Which of the crystals of space group I-4m2 has the wanted minimum optical phonon frequency

Here the question is which of 11 crystals of space group I-4m2 gives a minimum optical phonon frequency of 34.65 cm⁻¹. A deviation of 4.00 cm⁻¹ is allowed. The minimum optical phonon frequency is calculated candidate by candidate, using PET-OMAD-S in UPET.

The table below shows the bulk modulus for each candidate. These values come from earlier calculations.

| candidate | bulk modulus (GPa) |
|---|---|
| In2BSb3 | 55 |
| MgScSe2I | 42 |
| KLiZnTe2 | 23 |
| Al2InSbN2 | 104 |
| Si2Ge2SnC | 90 |
| GaIn4P5 | 68 |
| Be5SeS4 | 89 |
| HfMoN | 217 |
| AlB2AsP2 | 121 |
| Mg4CdS5 | 57 |
| Al3As2N | 91 |

The choice is guided by earlier results. In crystals of space group I-4m2, the bulk modulus and the minimum optical phonon frequency mostly rise together. A higher bulk modulus points to a higher minimum optical phonon frequency.

The first calculation is for Si2Ge2SnC. It gives a minimum optical phonon frequency of 63.45 cm⁻¹.

The value is too high. The next crystal, In2BSb3, has a lower bulk modulus: 55 GPa. It gives 36.86 cm⁻¹.

The value lies within the tolerance. The crystal we wanted has been found.